To find a crystal among 10 crystals that contain zinc with a bulk modulus of 82 GPa to within 1 GPa, sequential Stillinger-Weber calculations were carried out in LAMMPS.

Prior calculations supplied the mean nearest-neighbour distance for the candidates, which is tabulated as follows.

| candidate | mean nearest-neighbour distance (Å) |
|---|---|
| Zn3Cd3Te2Se2S2 (Pm) | 2.4889 |
| Zn3HgSe4 (P3m1) | 2.4709 |
| Zn7HgSeS7 (Pm) | 2.3628 |
| Zn5HgTe6 (Pm) | 2.6493 |
| ZnCdSeS (Pmm2) | 2.4459 |
| Zn3Te2Se (I-4m2) | 2.5597 |
| Zn2Cd3Te3S2 (R3m) | 2.5607 |
| ZnCd2S3 (Imm2) | 2.4106 |
| Zn4HgS5 (I-4m2) | 2.3657 |
| ZnCd2Te3 (P3m1) | 2.7157 |

Previous results on crystals that contain zinc showed the mean nearest-neighbour distance and the bulk modulus mostly moving in opposite directions, those with a larger mean nearest-neighbour distance having a lower bulk modulus. This guided the search. First, 57 GPa was obtained for Zn2Cd3Te3S2. The result fell short of the target, so a candidate with a smaller mean nearest-neighbour distance was calculated next. For Zn7HgSeS7, with 2.3628 Å, the result was 82 GPa. This crystal was accordingly the one sought, and no further candidates were examined after two runs.